The task is to pick from 13 crystals that contain indium the one whose minimum direct gap comes within 0.10 eV of 1.63 eV. Calculations with mBJ in VASP are run for one candidate at a time. Before these calculations, the structures were relaxed with PBEsol, a different method. The table below gives the mean atomic mass of each candidate, which is known in advance.

```
candidate   structure  mean atomic mass (u)
Ga3In3WO12         R3                  48.9
AlInO3           R-3c                  38.0
MgZnIn4O8       F-43m                  48.4
LiInTe2           R3m                  94.2
GaInCu2Se4        I-4                  78.4
AlGaIn2Te6         P1                 109.2
Al3InAs3P          Pm                  56.4
MgIn2S4        spinel                  54.6
LiInO2       P4_12_12                  38.4
AlIn3N4         P-43m                  53.4
AlInO3           C2/m                  38.0
ScInCu2O4       P-3m1                  43.9
In2SiGeO7          Cm                  40.2
```

For crystals that contain indium, earlier results indicate that mean atomic mass and minimum direct gap mostly run against each other. A higher mean atomic mass tends to mean a smaller value of minimum direct gap, and we let this steer the search. We start with Ga3In3WO12, for which the calculation gives 4.18 eV. The value lies above the target, so the next candidate should have a higher mean atomic mass. We take GaInCu2Se4, with 78.4 u, and obtain 0.72 eV. This is too low, so we turn to a crystal with a lower mean atomic mass: Al3InAs3P, whose mean atomic mass is 56.4 u. It gives 1.89 eV. We now check whether any candidate remains worth computing. The results collected so far, interpreted through the rule that guided the search, indicate that the wanted crystal has a mean atomic mass between 56.4 u and 78.4 u. Among the untried candidates there is none with a mean atomic mass in that range, so the search for 1.63 eV ends here after three runs. The closest value we reached was 1.89 eV, belonging to Al3InAs3P.